Among 11 crystals of space group C222, we looked for one with a band gap of 3.3 eV, within 0.1 eV. The band gap was calculated with PBE in VASP, candidate by candidate. Each candidate had a mean nearest-neighbour distance from previous calculations. These values are listed below.

| candidate | mean nearest-neighbour distance (Å) |
|---|---|
| ZrHfSi2O8 | 1.84 |
| TiGe2O6 | 1.76 |
| Al6P5N | 2.21 |
| Hf2SiGeO8 | 1.88 |
| ZnCdHg8S10 | 2.54 |
| Zr3TiO8 | 2.03 |
| ZrHfGe2O8 | 1.95 |
| Fe2SeS | 2.27 |
| Ge2BiSb3Te8 | 3.04 |
| Mg3Te2Se | 2.74 |
| Sn2CO6 | 1.64 |

For crystals of space group C222, earlier data linked mean nearest-neighbour distance and band gap. A larger mean nearest-neighbour distance mostly came with a smaller band gap. That guided which candidate we tried.

We started with ZrHfGe2O8. It gave 2.8 eV. The result was below the target. We chose ZrHfSi2O8, whose mean nearest-neighbour distance was smaller at 1.84 Å. It gave 3.6 eV. The linear estimate gave a mean nearest-neighbour distance of about 1.88 Å. Hf2SiGeO8, at 1.88 Å, was the nearest candidate left. Its result was 3.3 eV. That was within the tolerance, so this crystal was the one sought. No more crystals were tried.